This search looks for a maximum zone-centre phonon frequency without LO shift of 255.78 cm⁻¹, within 2.00 cm⁻¹, among 9 crystals of space group P4/mmm that contain chlorine. Each candidate is calculated in turn, using PBEsol in GPAW.

For each candidate, the mean nearest-neighbour distance is known from earlier calculations. The table shows these values.

| candidate | mean nearest-neighbour distance (Å) |
|---|---|
| Cs2SnPbCl6 | 2.99 |
| Sr2SbCl | 2.99 |
| RbAgCl2 | 2.99 |
| LiCuCl2 | 2.74 |
| NaTlCl2 | 3.08 |
| K2PdCl4 | 2.55 |
| Cs2LiBiCl6 | 2.81 |
| KAgCl2 | 2.88 |
| NaAgCl2 | 2.74 |

In earlier results for crystals of space group P4/mmm that contain chlorine, the mean nearest-neighbour distance and the maximum zone-centre phonon frequency without LO shift mostly move in opposite directions. A larger mean nearest-neighbour distance points to a lower maximum zone-centre phonon frequency without LO shift. This guides the search. We start with K2PdCl4. It gives 334.73 cm⁻¹. Too high. We pick a candidate with a larger mean nearest-neighbour distance, KAgCl2 (2.88 Å). The result is 253.23 cm⁻¹. By a straight line through the last two points, the target lies at a mean nearest-neighbour distance near 2.87 Å. We pick Cs2LiBiCl6, with 2.81 Å. It gives 255.49 cm⁻¹. This crystal meets the target of 255.78 cm⁻¹. The search ends here.